For ZrO2 (P2_1/c), the question is which shear strain between [100] and [010] brings the mean nearest-neighbour distance to 2.0793 Å, within 0.0010 Å. Runs with r2SCAN in VASP settle it. Only a discrete set of settings can be examined here, namely 0, +2.25, +4.5 and +6.75 %.

At 0 %, the starting point, the result is 2.0894 Å.

The first run used a setting at one end of the available range, and its value came out too high. Only the settings on one side of it therefore remain, and the next is +2.25 %, which gives 2.0860 Å.

The last two runs, joined by a straight line, point to roughly +6.7 %. At +6.75 %, the nearest available setting, the result is 2.0758 Å.

A straight line through the last two runs reaches the target at about +5.2 %. The nearest setting available is +4.5 %, which gives 2.0815 Å.

No available setting reaches 2.0793 Å within the tolerance. The target lies between the results for the neighbouring settings +4.5 % and +6.75 %, but neither result is close enough. The closer of the two is +4.5 %, with 2.0815 Å. A straight line between the two results reaches the target at about +5.4 %.